### Selecting one of the crystals with the half-Heusler structure by its density

The task: find, among 9 crystals with the half-Heusler structure, one with a density of 4.54 g/cm³, to within 0.20 g/cm³. Each candidate is calculated separately with PBEsol in VASP. For every candidate, we already know the mean atomic mass:

| candidate | mean atomic mass (u) |
|---|---|
| HfAlPd | 104.0 |
| TaGaPt | 148.6 |
| TiAlCo | 44.6 |
| TaInPt | 163.6 |
| NbTlPt | 164.1 |
| MgPtSb | 113.7 |
| TaAlPt | 134.3 |
| NbCoSn | 90.2 |
| HfNiPb | 148.1 |

Earlier results for crystals with the half-Heusler structure give a useful rule. A higher mean atomic mass mostly comes with a higher density. So the mean atomic mass guides the choice.

The first candidate is TaGaPt. Its density comes out at 13.76 g/cm³.

Since the result is too high, we choose a crystal with a lower mean atomic mass. This is NbCoSn, at 90.2 u. Its result is 8.79 g/cm³.

Too high. We move to a lower mean atomic mass and pick TiAlCo, whose mean atomic mass is 44.6 u. This gives 4.61 g/cm³.

This is the crystal we wanted. It took three runs.